**Finding the pressure at which PbAs2S4 (Pnma) reaches a set band gap**

This search looks for the pressure at which the band gap of PbAs2S4 (Pnma) equals 0.46 eV within 0.02 eV. Each run is a PBE calculation in VASP 6.6.1. Calculations can be run at 0, 2, 4 and 8 GPa, but not at values in between or beyond these.

I start at 0 GPa, which gives 0.79 eV. Because the first run, at the end of the range, gave a value that was too high, I could only move in one direction. I chose 2 GPa and obtained 0.67 eV. The straight line through the last two results crosses the target at about 5.5 GPa. At the nearest setting, 4 GPa, I get 0.60 eV. A straight line through the last two runs reaches the target at about 8.0 GPa. The nearest available setting is 8 GPa, which gives 0.46 eV. The value is within the tolerance, which completes the search in four runs.

For reference, here are all the runs from this workflow in the order in which they were carried out.

<table>
<tr><th>pressure (GPa)</th><th>band gap (eV)</th></tr>
<tr><td>0</td><td>0.79</td></tr>
<tr><td>2</td><td>0.67</td></tr>
<tr><td>4</td><td>0.60</td></tr>
<tr><td>8</td><td>0.46</td></tr>
</table>